Our goal is a longitudinal speed of sound of 3.96 km/s, within 0.20 km/s, among 12 crystals of space group P-4m2. We compute the longitudinal speed of sound of one candidate after another with PBE in SIESTA 5.4.2. From earlier calculations, each candidate has the following mean nearest-neighbour distance:

```
candidate  mean nearest-neighbour distance (Å)
Si3Sn                                     2.47
Al2PN                                     2.08
CdCuO2                                    2.05
GaAlSb2                                   2.70
CdCoO2                                    2.03
Al2AsP                                    2.43
AlInP2                                    2.45
HgCdTe2                                   2.85
CdPbAs2                                   2.69
Si3Ge                                     2.40
HgZnTe2                                   2.76
In2PN                                     2.34
```

The choice follows a trend seen in earlier results for crystals of space group P-4m2. Those with a larger mean nearest-neighbour distance mostly have a lower longitudinal speed of sound.

The first candidate is Al2PN. It gives 8.50 km/s. The value is too high. Next comes HgCdTe2, whose mean nearest-neighbour distance of 2.85 Å is larger, and it gives 3.08 km/s. We fit a straight line to the last two results and read off a mean nearest-neighbour distance of about 2.72 Å. Next is GaAlSb2, whose mean nearest-neighbour distance of 2.70 Å is closest. It gives 4.29 km/s. A linear estimate from the last two results points to a mean nearest-neighbour distance of about 2.74 Å. We take HgZnTe2, at 2.76 Å the closest remaining candidate, and obtain 3.42 km/s. The four runs do not produce a match. We expect the wanted crystal to have a mean nearest-neighbour distance between 2.70 Å and 2.76 Å, based on the results so far and the guiding rule, yet no untried candidate falls between these values. The closest result remains 4.29 km/s, for GaAlSb2.